We look for the biaxial strain in the (001) plane that brings the Fermi velocity of Sn (I4_1/amd) to 12.777 ×10⁵ m/s, allowing a deviation of 0.020 ×10⁵ m/s. Each run uses PBEsol in the unnamed plane-wave code. The available settings are 0, +1.5, +3 and +4.5 %, and no other values can be run.

The search begins with a run at 0 %, which gives 12.847 ×10⁵ m/s. Next comes +3 %, which gives 12.676 ×10⁵ m/s. It is chosen because the first run, made at the extreme setting, gave a value that was too high, so only settings on the opposite side are left to try.

A straight line through the last two runs reaches the target at about +1.2 %. The nearest available setting is +1.5 %, which gives 12.775 ×10⁵ m/s. This is within the tolerance of the target, so the search ends here.